The question here is at which share of Ga replaced by Al the volume per atom of Ga5InN6 (Cm) reaches 11.449 Å³, within 0.040 Å³. We answer it with MACE-MPA-0 calculations in MACE 0.3.16. The list of possible settings is short: 0, 40, 60, 80 and 100 %. Nothing outside that list can be run.

A first run at 40 % gives 11.970 Å³. The value is above the target, and one point doesn't show us the direction. A second run at 80 % gives 11.625 Å³.

The direction was right, the step was too small. So we continue to 100 % and get 11.457 Å³. That is within the tolerance of the target, so the search ends here.